Which of the crystals of three elements has the wanted effective hole mass

Goal: an effective hole mass of 0.91 mₑ, to within 0.08 mₑ. The candidates are 12 crystals of three elements. optB88-vdW calculations in CP2K are run for one at a time. All structures come from an earlier relaxation with r2SCAN+D3(BJ).

Below is the band gap of each candidate, taken from earlier calculations.

```
candidate  structure  band gap (eV)
W2Se3S        Pmc2_1           0.95
SrPbF4        P4/nmm           4.20
Zr2HfS6        P-3m1           0.90
CaPbF4        P4/nmm           4.13
HfSnS4         P-3m1           1.08
WAsBr         P6_3mc           0.67
Ga5InTe6          Cm           0.89
Ga3InSe4          Cm           0.62
W4SeS7            Cm           0.97
W3Se2S4           Cm           0.99
Mo2Se3S       Pmn2_1           0.82
Sb2S2O          C2/m           1.18
```

We can use a trend here. Earlier results for crystals of three elements show that the effective hole mass is mostly larger where the band gap is larger. This points to the next candidate. Candidate one is W2Se3S. Its calculated effective hole mass is 0.82 mₑ. Too low. We move to a larger band gap and pick HfSnS4 (1.08 eV). The result is 0.88 mₑ. The result matches 0.91 mₑ within the tolerance. The search among the crystals stops here.